### Matching a wanted mean nearest-neighbour distance within crystals of space group P6_3/mmc

The task is to find, among 11 crystals of space group P6_3/mmc, one with a mean nearest-neighbour distance of 1.5722 Å (within 0.0400 Å). Candidates are calculated one by one using vdW-DF-C09 in SIESTA 5.4.2.

The table below gives the mean atomic mass of each candidate, which is known beforehand.

| candidate | mean atomic mass (u) |
|---|---|
| CaGa2P2 | 48.29 |
| WS2 | 82.65 |
| MoS2 | 53.36 |
| Sn | 118.71 |
| WTe2 | 146.35 |
| LiScO2 | 20.97 |
| Si | 28.09 |
| C | 12.01 |
| InS | 73.44 |
| Ti2Ga | 55.15 |
| WSe2 | 113.93 |

Among crystals of space group P6_3/mmc, a higher mean atomic mass has mostly gone with a larger mean nearest-neighbour distance in earlier results. That guides the choice here.

1. The first candidate is WSe2. Its mean nearest-neighbour distance comes out at 2.5560 Å.
2. Since the result is too high, we turn to C, which has a lower mean atomic mass (12.01 u). It gives 1.5497 Å.

This is the one. No further candidates are needed.